**Zn6Te2Se3S (P3m1): finding the pressure that gives the wanted volume per atom**

Aim: find the pressure at which Zn6Te2Se3S (P3m1) has a volume per atom of 23.38 Å³, within 0.10 Å³. The runs use PET-OMat-S in UPET. For reference, the available settings are 0, 1.5, 3 and 4.5 GPa, and no others.

A first calculation at 3 GPa comes out at 23.71 Å³. 4.5 GPa was chosen next because pressure lowers the volume per atom and the last value was too high. It comes out at 23.19 Å³. Search ends without a match. The target of 23.38 Å³ falls between the results for 3 GPa and 4.5 GPa, adjacent settings, and both miss by more than the tolerance. Best available: 4.5 GPa, giving 23.19 Å³. Linear interpolation puts the target at roughly 4.0 GPa.